Finding the biaxial strain in the (001) plane at which GaAlN2 (P-4m2) reaches a given density

Problem: find the biaxial strain in the (001) plane for which the density of GaAlN2 (P-4m2) equals 4.831 g/cm³ within a tolerance of 0.008 g/cm³. Calculations use PBEsol in the unnamed code. Consider only -2, -1, 0, +1 and +2 %, since runs at any other setting are not possible here.

We begin at 0 % and obtain 4.741 g/cm³. The current result is too low. It is known that stretching a crystal usually lowers its density. The search therefore moves to -2 %, which gives 4.833 g/cm³. The value 4.833 g/cm³ at -2 % satisfies the condition. The search ends after two runs. The exact value 4.831 g/cm³ corresponds, by interpolation between runs, to about -1.96 %.